## How we picked a crystal by its minimum direct gap from crystals of four elements

Among 11 crystals of four elements, we looked for a crystal whose minimum direct gap came to 3.29 eV, to within 0.20 eV, running G0W0@PBE in VASP 6.6.1 for one candidate at a time. The geometries came from an earlier relaxation with PBEsol. What we knew going in was the mean atomic mass of each candidate, shown below.

| candidate | structure | mean atomic mass (u) |
|---|---|---|
| LaMgScO4 | I4mm | 38.88 |
| NbIn2SbO8 | P2 | 47.69 |
| BaNa4S2I2 | P4/mmm | 60.80 |
| Mg2VBO6 | R3 | 20.64 |
| CaLiGaP2 | I-4m2 | 35.74 |
| CaLi4Se2I2 | P4/mmm | 53.29 |
| YScSi2O7 | C2 | 27.46 |
| AlGa2InO6 | P-3m1 | 37.72 |
| Ga2Cu2SeS3 | C2 | 55.21 |
| Sc2GaInO6 | R3 | 37.04 |
| ZnBeCdTe3 | P3m1 | 94.93 |

Earlier work on crystals of four elements had shown that a higher mean atomic mass mostly meant a smaller minimum direct gap, so we chose accordingly.

We picked Mg2VBO6 to start with, and it came out at 5.31 eV.

The value was too high. Next came LaMgScO4, a crystal with a higher mean atomic mass (38.88 u), and it gave 4.59 eV.

It was too high, so we went for a crystal with a higher mean atomic mass. That was CaLi4Se2I2, at 53.29 u, and it came out at 4.56 eV.

With the result above the target, we chose BaNa4S2I2, which had a higher mean atomic mass at 60.80 u, and got 3.63 eV.

That was too high, so the next crystal had a higher mean atomic mass. It was ZnBeCdTe3, with 94.93 u, and it gave 2.12 eV.

Here is how this one ended. We were aiming for 3.29 eV, and by then the results and the search rule had narrowed the mean atomic mass to the range from 60.80 u to 94.93 u. None of the candidates still untried fell inside it, so the search stopped. The closest value came from BaNa4S2I2, with 3.63 eV.